# AlCl3 (C2/m): ionisation energy as controlled by number of layers

The aim is to find the number of layers at which AlCl3 (C2/m) has an ionisation energy of 7.518 eV (tolerance 0.008 eV). Calculations were run with PBE+D3(BJ) in SIESTA. Geometry relaxation was done separately with r2SCAN+D3(BJ), and the resulting structures were used as they stood. The available settings are limited to 1, 2, 3 and 4 layers.

The first run, at 2 layers, gives 7.564 eV.

The value is above the target. With only one point the direction is unclear, so 3 layers is tried next, giving 7.524 eV. That lies close enough to 7.518 eV, and the search stops after two runs.